The task is to find the strain along [0001] under uniaxial stress at which HfS2 (CdI2 type) has a uniaxial stress of -0.919 GPa, to within 0.080 GPa. Calculations with rev-vdW-DF2, performed in VASP 6.6.1, provide the answer. Runs are available at -2, -1, +1 and +2 % and at no other settings.

The run at -1 % serves as a starting point and gives -0.424 GPa.

Because the current value is too high and more stretching needs more tensile stress, the setting is moved accordingly. The run at -2 % gives -0.921 GPa. The result falls within the tolerance, and the search stops after two runs.